### Tuning the minimum direct gap of BaTe (rock salt) by pressure

At which pressure does the minimum direct gap of BaTe (rock salt) come to 2.08 eV, within 0.02 eV? We answer this with PBE calculations in the unnamed code. Calculations are available only at -2, -1, 0, 0.3, 0.7, 1.5, 3, 5, 7.5 and 10 GPa.

Starting at 0 GPa, we obtain 2.01 eV. A single run leaves the direction open, and the value is below the target. We therefore calculate at 5 GPa as well and obtain 1.70 eV. Drawing a straight line through the last two results gives about -1.13 GPa for the target. At -1 GPa, the nearest setting available, the result is 2.08 eV. With this, the search for 2.08 eV is complete after three runs.